This brief records a search among 10 crystals of four elements for a band gap of 2.6 eV (tolerance 0.1 eV). Each candidate is calculated in turn with VASP 6.6.1 at the HSE06 level.

Previous calculations give the following volumes per atom for the candidates.

| candidate | structure | volume per atom (Å³) |
|---|---|---|
| AlGaAg2O4 | P-6m2 | 11.558 |
| Sr2CuAuO4 | C2/m | 15.170 |
| Rh3IrSb4Se4 | R3 | 19.653 |
| GaInAg2S4 | I-42m | 23.142 |
| AlGaAg2Se4 | I-4 | 24.924 |
| MgIn2SnAs4 | P1 | 27.979 |
| Ca2LaRuO6 | C2/m | 13.823 |
| Zn2GaAgS4 | Aem2 | 20.835 |
| Cu2HgSnTe4 | Ama2 | 30.367 |
| Cu2HgSnSe4 | I-42m | 24.910 |

In earlier results for crystals of four elements, the volume per atom and the band gap mostly move in opposite directions, so that a larger volume per atom tends to accompany a smaller band gap. This informs the choice of candidate. The first candidate is Zn2GaAgS4, with a band gap of 1.9 eV. Being too low, the last result points to a smaller volume per atom. Sr2CuAuO4, with 15.170 Å³, is calculated next and gives 2.6 eV. This is the crystal that was sought, and the search ends here.